We determine the pressure at which the lattice parameter b of Cs2SnPbBr3Cl3 (Pm) reaches 5.8964 Å within 0.0100 Å, using SevenNet-l3i5+D3(BJ) calculations in SevenNet 0.13.0. Calculations are available only at the following settings: 0, 1.5, 3 and 4.5 GPa.

At 0 GPa, the initial calculation yields 5.9801 Å. It is known that pressure usually shortens the lattice parameters. As the value so far is too high, the search moves to 3 GPa, which gives 5.8274 Å. A straight line through the last two runs reaches the target at about 1.6 GPa. The nearest available setting, 1.5 GPa, gives 5.8978 Å. This meets the target of 5.8964 Å within tolerance, and the search stops.

The following table gives each run described above, in the order in which it was made.

| pressure (GPa) | b (Å) |
|---|---|
| 0 | 5.9801 |
| 3 | 5.8274 |
| 1.5 | 5.8978 |